# Which pressure brings W3MoSe12 (P4) to the wanted density?

We look for the pressure at which the density of W3MoSe12 (P4) reaches 6.16 g/cm³, within 0.06 g/cm³, and answer this with PBE+D3(BJ) calculations in the unnamed plane-wave code. We restrict the search to 0, 1, 2 and 4 GPa, since the setup allows runs at these settings only.

Our first run uses 0 GPa and returns 5.98 g/cm³. The last run leaves the value too low. It is known that pressure raises the density. Accordingly, the next run takes 2 GPa, giving 6.50 g/cm³. By a linear estimate, the target lies at about 0.7 GPa. The run at 1 GPa, the nearest available setting, gives 6.26 g/cm³. Neither 0 GPa nor 1 GPa reaches the tolerance, although 6.16 g/cm³ lies between their results. The search therefore stops with 1 GPa as the nearest setting, giving 6.26 g/cm³, and estimates by a straight line that the target falls at about 0.6 GPa.